Ba2TaBiS6 (Fm-3m): setting the density through the choice of pressure

Which pressure brings the density of Ba2TaBiS6 (Fm-3m) to 5.255 g/cm³, within 0.030 g/cm³? Calculations with PET-OMat-S in UPET can answer this. No settings other than 0, 2, 4 and 8 GPa can be used for the runs.

At 4 GPa, the calculation gives 5.551 g/cm³.

At this point the result is too high. It is known that pressure raises the density, so the search moves to 0 GPa. This gives 5.249 g/cm³. The result is within the tolerance, which ends the search after two runs.